The target is a band gap of 3.65 eV for Ga3AlN4 (Pm), with a tolerance of 0.01 eV. Runs with HSE06@PBE in GPAW are made at different values of the shear strain between [010] and [001] until it is met. All calculations start from structures that had been relaxed with PBEsol. The accessible settings are limited to 0, +1.5, +3 and +4.5 %.

The first setting tried is +1.5 %. It gives 3.71 eV.

The result lies above the target. A single run gives no direction, so the next run is at +3 %. This yields 3.66 eV. With this value the target is reached within the tolerance. The search is complete.